Al (fcc): setting Fermi velocity by strain along [111] under uniaxial stress

Goal: find the strain along [111] under uniaxial stress at which the Fermi velocity of Al (fcc) reaches 15.527 ×10⁵ m/s, within 0.020 ×10⁵ m/s. Calculations with r2SCAN in Quantum ESPRESSO. All structures were relaxed with PBEsol before these calculations. The grid of settings is fixed at -2, -1, 0, +1 and +2 %, so every run has to use one of these.

At 0 % the result is 15.448 ×10⁵ m/s. The value falls short of the target. A probe at +2 % returns 15.597 ×10⁵ m/s. Straight-line estimate: +1.1 %. Next run at +1 %, the nearest available, returns 15.534 ×10⁵ m/s. Close enough to the target of 15.527 ×10⁵ m/s. Search finished.